The aim was a maximum gap near the Fermi level of 2.2 eV for As2S3 (P2_1/c), within 0.1 eV, by adjusting the share of S replaced by Br. All runs were r2SCAN+D3(BJ) calculations in VASP 6.6.1. The set-up only allows runs at 0, 2.78, 4.17 and 8.33 %, so I can't check any intermediate values.

To begin with I did a run at 2.78 % and got 1.4 eV. Since the result is below the target and one run says nothing about the direction, I ran a second calculation at 8.33 %, which came to 0.9 eV. That step went the wrong way, so the next run was at 0 %, on the other side. It gave 2.2 eV. That falls within the tolerance, so no further runs were needed.